The question is at what pressure the lattice parameter c of Pb2TeSe (R-3m) equals 21.425 Å, give or take 0.010 Å. Each run is a PBEsol calculation in VASP. The choice is limited to 0, 0.5, 1 and 2 GPa. Settings in between can't be run.

At 0 GPa, the result is 21.715 Å.

So far the result is too high. We know that pressure usually shortens the lattice parameters. That points to 0.5 GPa, which gives 21.634 Å.

The last two runs, joined by a straight line, point to about 1.79 GPa. So the next run is at 2 GPa, the nearest setting available, and it gives 21.428 Å.

This meets the target, and we stop.